# A wanted density among crystals of space group P-3m1: search notes

I look among 11 crystals of space group P-3m1 for one with a density of 8.409 g/cm³, to within 0.200 g/cm³. Each candidate is calculated in turn with MEAM in LAMMPS 22 Jul 2025.

I already have the mean atomic mass for each of them:

```
candidate,mean atomic mass (u)
Ni2Pt,104.16
Fe3Co2Ni,57.35
TiAl2Ni3,46.32
Ti2Ni,51.48
Co2Cu,60.47
Co6Pd,65.72
NiPd5,98.47
MnFe2Ni9,57.91
NiPd,82.56
LiMg2,18.52
Al3Pt2,94.22
```

Earlier results for crystals of space group P-3m1 show that those with a higher mean atomic mass mostly have a higher density. I use this to choose the next candidate. I begin with Ni2Pt and get 13.773 g/cm³. The result is too high. Next is Co2Cu, with a mean atomic mass of 60.47 u, which is lower. It gives 8.815 g/cm³. Taking the last two results as a straight line, the target lies at a mean atomic mass near 56.89 u, so I calculate Fe3Co2Ni (57.35 u) next: 8.182 g/cm³. That is below the target. I move to a higher mean atomic mass and take MnFe2Ni9 (57.91 u), which gives 8.539 g/cm³. This crystal meets the target of 8.409 g/cm³, and the search is over.